The transverse speed of sound should be 1.36 km/s, within 0.03 km/s. Candidates: 10 crystals of space group Pmm2, calculated in turn with Stillinger-Weber in LAMMPS 22 Jul 2025. The candidates and their volumes per atom, as found in earlier calculations, are as follows.

```
candidate     volume per atom (Å³)
Cd2Hg2SeS3                   25.68
Cd2Hg2Te2SeS                 29.92
Hg4SeS3                      25.84
Zn2Cd2Te2SeS                 27.19
Zn4TeSeS2                    22.84
Cd4TeSeS2                    27.65
Hg4Te3S                      31.25
Hg4TeSeS2                    27.80
Zn2Cd2TeSe2S                 25.78
ZnCd2TeSeS                   26.87
```

In earlier results for crystals of space group Pmm2, volume per atom and transverse speed of sound mostly move in opposite directions: a larger volume per atom goes with a lower transverse speed of sound. The next candidate is chosen on that basis.

Zn4TeSeS2 is calculated first and gives 2.49 km/s. Above target. Next is Hg4TeSeS2, with a larger volume per atom of 27.80 Å³: 1.54 km/s. Too high. Cd2Hg2Te2SeS, whose volume per atom is 29.92 Å³, is larger in volume per atom and gives 1.72 km/s. Cd2Hg2Te2SeS does not follow the trend in volume per atom and moves away from the target. Proceeding with the remaining candidates. To bring the value down, Hg4Te3S is chosen for its larger volume per atom (31.25 Å³). Result: 1.37 km/s. The result is close enough to 1.36 km/s, and the search ends with this crystal.